Among 11 crystals that contain nickel, I look for one with a density of 12.15 g/cm³, allowing 0.30 g/cm³ either way. Each candidate is calculated separately with WC in SIESTA. I do not need to calculate the mean atomic mass. It is known for all candidates and listed here.

| candidate | structure | mean atomic mass (u) |
|---|---|---|
| Ni7Si4 | P-6m2 | 47.56 |
| Ti2Ni | antifluorite | 51.48 |
| ZrNi2Si2 | I4/mmm | 52.96 |
| Ni2SiGe | P2_1/c | 54.53 |
| CoNiSiGe | P2_1 | 54.59 |
| BaNiTeS | Pmm2 | 88.92 |
| Ni2Pd2Si3Ge | Pm | 60.89 |
| TiAl4CoNi2 | Pm | 41.51 |
| CoNiSi4 | R-3m | 38.33 |
| In2NiAuPd2 | P3m1 | 116.36 |
| NiAu3 | Cu3Au type | 162.40 |

I choose the next candidate using a trend from earlier results: in crystals that contain nickel, a higher mean atomic mass mostly comes with a higher density.

The first candidate is CoNiSiGe. Its density comes out as 7.81 g/cm³. Since the value is too low, I choose a crystal with a higher mean atomic mass, namely In2NiAuPd2 at 116.36 u. Its result is 11.94 g/cm³. This is the crystal I was looking for, so the search ends here.